Selecting by volume per atom among crystals that contain indium

I sought, among 10 crystals that contain indium, a crystal with a volume per atom of 25.27 Å³ within 0.60 Å³. The volume per atom was computed with PBE+D4 in VASP, one candidate at a time.

The following table shows the mean atomic mass for each candidate, known in advance.

| candidate | structure | mean atomic mass (u) |
|---|---|---|
| InAs | zinc blende | 95 |
| AlIn2N3 | Cmc2_1 | 50 |
| InAlSb2 | P-4m2 | 96 |
| InSb | zinc blende | 118 |
| AlInSbAs | Pmm2 | 85 |
| AlGaIn2As4 | Pmm2 | 78 |
| InAgAu2 | Pmm2 | 154 |
| In2TeSe | R3m | 109 |
| InP | zinc blende | 73 |
| Ga3InTe2Se2 | P3m1 | 92 |

Earlier results for crystals that contain indium show that those with a higher mean atomic mass mostly have a larger volume per atom. I use this to guide the choice of the next candidate.

A first calculation, for AlIn2N3, gives 13.69 Å³.

As the value is too low, I went on to InAlSb2, whose mean atomic mass of 96 u is higher. The calculation gives 31.83 Å³.

From the last two results, a linear estimate gives a mean atomic mass of about 79 u for the target. The candidate left with the closest mean atomic mass is AlGaIn2As4 (78 u), and it gives 25.46 Å³.

I stop here, since this crystal meets the target of 25.27 Å³.